Which share of As replaced by P gives Ga3CuAs2Te2 (P-4m2) a volume per atom of 23.580 Å³, to within 0.070 Å³? PET-MAD-S 1.6+D3(BJ) runs in UPET settle this. Only the settings 0, 25, 50, 75 and 100 % are available for runs.

At 100 % the first run gives 23.184 Å³.

Since the first run sat at one end of the range and came out too low, only the settings on the opposite side are left. 75 % is next and gives 23.538 Å³.

The result is close enough to 23.580 Å³, and the search is complete after two runs.